At which biaxial strain in the (0001) plane does Li2TaNbO6 (R3) reach a band gap of 4.05 eV, within 0.01 eV? We determine this by PBE calculations with Quantum ESPRESSO 7.5. Keep in mind that calculations are possible at 0, +1, +2 and +3 % and at no other settings.

We start at 0 % and obtain 4.13 eV. The first run used a setting at one end of the available range, and its result came out too high. Only settings on one side are left to try, so the next run uses +1 %. It gives 4.11 eV. The last step went the right way but not far enough. We go further, to +2 %, and obtain 4.08 eV. Drawing a straight line through the last two results, we expect the target near +3.0 %. The closest setting we can use is +3 %. It gives 4.03 eV. Result of the search: no setting found. Neighbouring settings +2 % and +3 % give values on either side of the target of 4.05 eV, and both are outside the tolerance. Closest setting: +3 %, at 4.03 eV. Linear estimate for the target: about +2.6 %.